### Finding the pressure that gives Cd (hcp) a wanted lattice parameter a

At which pressure does Cd (hcp) have a lattice parameter a of 2.9215 Å, within 0.0020 Å? To find out, we run r2SCAN calculations in GPAW 26.7.0 at several settings. Calculations are available only at 0, 1, 2 and 3 GPa, so the answer has to be chosen from among these settings.

We begin at 0 GPa and obtain 2.9525 Å. As the value we have is too high, we use the fact that pressure usually shortens the lattice parameters to decide where to go next. This points to 2 GPa, for which the calculation gives 2.9305 Å. A linear estimate based on the last two runs gives about 2.8 GPa. The nearest possible setting, 3 GPa, yields 2.9215 Å. The result agrees with 2.9215 Å to within the tolerance, and no further runs are needed.